The aim is to find the thickness of a film with (110) faces at which Cs2PtBr6 (Fm-3m) has a band gap of 1.580 eV, to within 0.030 eV. I use PBEsol in GPAW. Available settings: 3.8, 7.5, 11.3 and 15 Å. Calculations at other settings are not possible.

My first run is at 3.8 Å. It gives 1.834 eV.

My first run used the setting at one end of the range, and its result came out too high. That leaves only settings on one side, so I ran 7.5 Å next, which gives 1.595 eV.

The value is close enough to 1.580 eV, so I end the search after two runs.